We set out to find which pressure gives AlInO3 (cubic perovskite) a density of 6.382 g/cm³, within 0.020 g/cm³, by calculating with PBE in VASP 6.6.1. The choice is limited, as the calculations can be carried out only at 0, 3, 6 and 9 GPa.

At 6 GPa, the starting point, the result is 6.331 g/cm³. So far the value is too low. Since pressure raises the density, the next setting to try is 9 GPa, which gives 6.421 g/cm³. No setting meets the target of 6.382 g/cm³. It lies between the values for the adjacent settings 6 GPa and 9 GPa, and both fall outside the tolerance. 9 GPa comes closest, with 6.421 g/cm³. A simple linear interpolation puts the crossing point at around 7.7 GPa.